PBEsol+D3(BJ) calculations in SIESTA are used to find the share of Zn replaced by Mg that gives ZnO (rock salt) a density of 4.78 g/cm³. A result within 0.09 g/cm³ counts as a match. The settings that can be computed are 0, 12.5, 62.5, 75 and 100 %.

First run: 7.21 g/cm³ at 0 %. The first run sat at the edge of the available settings. It came out too high. Settings on only one side are left to try. The run with 12.5 % gives 6.76 g/cm³. The next setting comes from a straight line through the last two runs, which gives about 67 %. The nearest available choice is 62.5 %. The run there gives 4.96 g/cm³. The last step went the right way but not far enough. The next run is at 75 %, further on. It gives 4.51 g/cm³. The target of 4.78 g/cm³ is bracketed by 62.5 % and 75 %. These are adjacent settings. Neither result lies within the tolerance. 62.5 % gives the closest value, 4.96 g/cm³. On a straight line between the two, the target is reached at about 67 %.